The task is to find, among 11 crystals of space group Im-3m, a crystal whose longitudinal speed of sound is 7.3 km/s within 0.1 km/s. Each candidate is calculated in turn with SevenNet-0, using SevenNet.

Each candidate's mean atomic mass is available in advance, and the values are set out below.

```
candidate    mean atomic mass (u)
Al7Pt3                       77.4
Na4Ta3NbO12                  46.0
Ba4HfSn3O12                  63.8
FeMo7                        90.9
Ba4ZrSn3O12                  59.4
Nb4Co7Ge6                    71.8
V3Sb7                       100.5
Cs4Sn3PbF12                  66.1
Ba4Sn3PbO12                  65.2
Ta3NbAl12                    60.0
W3Sb7                       140.4
```

We are guided by earlier results for crystals of space group Im-3m: within this group, a higher mean atomic mass mostly goes with a lower longitudinal speed of sound.

The first candidate is W3Sb7, whose longitudinal speed of sound comes out at 3.9 km/s.

The target has not been reached, and so the next choice is Ba4Sn3PbO12, with a lower mean atomic mass (65.2 u). This gives 5.6 km/s.

Since the value is too low, we choose Na4Ta3NbO12, with a lower mean atomic mass of 46.0 u, and obtain 7.3 km/s.

This is the crystal we were looking for, so the search ends here.